At which share of Ti replaced by Pb does the distance to the site's neighbours of Ti2AlN (P6_3/mmc) reach 2.931 Å, within 0.080 Å? We answer this with HSE06 calculations in the unnamed plane-wave code. The available runs cover 0, 2.78, 6.25 and 25 % and no other settings.

A first run at 6.25 % yields 2.688 Å. The first value is too low, and one point gives no direction. The run at 0 % returns 2.066 Å. The last step went the wrong way, so the next run is at 25 %, on the other side. It gives 3.070 Å. Neither 6.25 % nor 25 % meets the tolerance, although the target of 2.931 Å lies between their results and the two settings are neighbours. The closest result is 3.070 Å, from 25 %. Drawing a straight line between both results gives about 18.2 % for the target.